# Finding the uniaxial strain along z that gives MgSe (rock salt) the wanted pressure

Here we search for the uniaxial strain along z that gives MgSe (rock salt) a pressure of −0.45 GPa, within 0.06 GPa. Each run is a calculation with PBEsol in the unnamed code. One practical point before we go on: calculations can be done only at -3, -2.5, -2, -1.5, -1, -0.5, +0.5, +1, +1.5, +2, +2.5 and +3 %.

At −1.5 %, the first calculation gives 1.04 GPa.

The current result is too high. We can use what we know, namely that stretching a crystal lowers the pressure in it, to pick −1 % as the next setting. It gives 0.68 GPa.

A linear estimate based on the last two runs points to about +0.57 %. At +0.5 %, the nearest available setting, the result is −0.31 GPa.

Since the last step helped but fell short, the next run goes further, to +1 %. It gives −0.62 GPa.

Neither +0.5 % nor +1 % gets within the tolerance, even though the target of −0.45 GPa lies between their results and no setting lies between them. We take +0.5 % as the closest, with −0.31 GPa. For a rough idea, a straight line between the two results meets the target at about +0.73 %.

The table below lists every run described above, in the order in which it was made.

\begin{tabular}{lr}
\hline
strain (\%) & pressure (GPa) \\
\hline
-1.5 & 1.04 \\
-1 & 0.68 \\
0.5 & -0.31 \\
1 & -0.62 \\
\hline
\end{tabular}